This search aimed to find, among 12 crystals that contain titanium, one whose effective hole mass came within 0.06 mₑ of 1.59 mₑ. Each candidate was calculated in turn with PBE using VASP 6.6.1. Before these calculations, the structures had been relaxed using PBEsol. Before the search, the band gap of every candidate was available from earlier work, and these values were tabulated as follows.

```
candidate  structure  band gap (eV)
HfTiPb2O6       P4mm           2.45
TiSiSn2O8       P3m1           3.03
BaTiSO2       P4/mmm           0.55
ZrTiPb2O6     P4/mmm           1.65
Mg2TiSnO6         R3           3.17
ZrTiO4        P2_1/m           3.10
SrTi2PbO6       Amm2           1.68
ZrTiSn2O6       P4mm           1.53
RbTiCuN2       P-4m2           0.91
TiSiN2O           Cm           2.10
TiSi2C3        I-4m2           0.85
TiSnPb2O6     P4/mmm           1.83
```

The choice was guided by earlier results for crystals that contain titanium, in which a larger band gap mostly went with a larger effective hole mass.

First, HfTiPb2O6 was calculated, with a result of 0.54 mₑ.

Since the result was too low, the next candidate was chosen with a larger band gap. This was Mg2TiSnO6 (3.17 eV), which gave 1.60 mₑ.

This crystal met the target within the tolerance, which concluded the search after two runs.